Which of 8 sheets that contain tellurium has an interlayer binding energy of 0.5285 J/m², within 0.0100 J/m²? We calculate the interlayer binding energy for one candidate at a time, with rev-vdW-DF2 in Quantum ESPRESSO 7.5.

The table below shows the layer spacing for each candidate, taken from earlier calculations.

| candidate | form | layer spacing (Å) |
|---|---|---|
| GeBi2Te4 | parallel, Te over a deeper Te | 13.8970 |
| MoTeSe | parallel, Te over a hollow | 6.7840 |
| MoTe2 | turned 180°, Te over Mo | 7.0668 |
| CoTe2 | parallel, Te over a deeper Te | 5.5980 |
| SnTeS | parallel, Te over S | 7.0794 |
| PbBi2Te4 | parallel, Te over a deeper Te | 14.1013 |
| WTe2 | turned 180°, Te over Te | 7.8031 |
| GaInTe2 | parallel, Te over a hollow | 8.6621 |

Earlier data on sheets that contain tellurium show a trend. Those with a larger layer spacing mostly have a lower interlayer binding energy. We let this trend guide the search.

1. The search begins with CoTe2, at an interlayer binding energy of 0.6361 J/m².
2. The result lies above the target. The next candidate needs a larger layer spacing. We take WTe2 (7.8031 Å) and get 0.2197 J/m².
3. We draw a straight line through the last two points. It predicts the target near a layer spacing of 6.1678 Å. The closest remaining candidate is MoTeSe (6.7840 Å). Its result is 0.3476 J/m².

Compare the remaining candidates with the range from 5.5980 Å to 6.7840 Å. The results so far and the search rule put the wanted layer spacing inside this range. No untried candidate lies inside it. The search therefore ends without a result. Of the crystals computed, CoTe2 gives the closest value, 0.6361 J/m².